Among 12 crystals of space group P2/m, we look for a mean nearest-neighbour distance of 2.136 Å. Anything within 0.030 Å will do. The mean nearest-neighbour distance comes from PET-OMat-S calculations in UPET, done for one candidate after another.

Below is the known mean atomic mass of each candidate.

```json
[
  {"candidate": "BaSrMg4Sb4", "mean atomic mass (u)": 80.92},
  {"candidate": "PdSnTe2S2", "mean atomic mass (u)": 90.74},
  {"candidate": "Nb6CN5", "mean atomic mass (u)": 53.29},
  {"candidate": "ZrTi2WN4", "mean atomic mass (u)": 53.35},
  {"candidate": "SrEuMg4Sb4", "mean atomic mass (u)": 82.38},
  {"candidate": "ZrNbMo2N4", "mean atomic mass (u)": 54.01},
  {"candidate": "TiTa2VSi4", "mean atomic mass (u)": 71.63},
  {"candidate": "LuScBiP", "mean atomic mass (u)": 114.97},
  {"candidate": "Mg4TeSeS2", "mean atomic mass (u)": 45.99},
  {"candidate": "Mg5ZnO6", "mean atomic mass (u)": 23.57},
  {"candidate": "ZrHf2C2N", "mean atomic mass (u)": 81.04},
  {"candidate": "SrEuO2", "mean atomic mass (u)": 67.89}
]
```

Among crystals of space group P2/m, a higher mean atomic mass mostly goes with a larger mean nearest-neighbour distance. This guides our choice.

We start with TiTa2VSi4. The result is 2.502 Å.

Above the target, so the next candidate should have a lower mean atomic mass. Mg4TeSeS2, at 45.99 u, gives 2.700 Å.

The result for Mg4TeSeS2 moved away from the target. This goes against the rule of thumb. So the mean atomic mass is not all that counts. We carry on. Since the value exceeds the target, the next candidate should have a lower mean atomic mass. This is Mg5ZnO6, at 23.57 u, which yields 2.125 Å.

We have found the crystal we were looking for. The search is over.